Using PET-OMat-S in UPET 0.3.1, we calculated the volume per atom of one candidate at a time, looking among 12 crystals that contain cadmium for a value of 13.6 Å³ within 0.6 Å³. We already had the mean atomic mass for all candidates, as shown in the table.

```
candidate	mean atomic mass (u)
ZnCdO2 (P-4m2)	52.4
CdNi2Ru (Heusler)	82.7
CaCdPb (P-62m)	119.9
Mn2Cd4Se3S3 (P3m1)	74.4
CdSb2O6 (P-31m)	50.2
Zn3CdTeSe3 (Pmm2)	84.1
Ca2MgCdI2N2 (Cmm2)	62.3
Cs2CdPbBr6 (P4/mmm)	106.5
RbKCd2F6 (Fm-3m)	46.3
CdSn2TeSe2 (Imm2)	105.9
YCd (CsCl type)	100.7
CdHgTeS (P2)	118.2
```

Earlier data on crystals that contain cadmium showed a higher mean atomic mass mostly paired with a larger volume per atom. The next candidate was chosen with this in mind. For the first candidate, YCd, the calculation gave 26.4 Å³. The last value exceeded the target, so ZnCdO2, with its lower mean atomic mass of 52.4 u, was calculated next, giving 14.5 Å³. From the last two results, a linear estimate gave a mean atomic mass of about 48.7 u. Of those not yet calculated, CdSb2O6 was nearest at 50.2 u. It gave 13.5 Å³. This crystal met the target within the tolerance, and the search ended after three runs.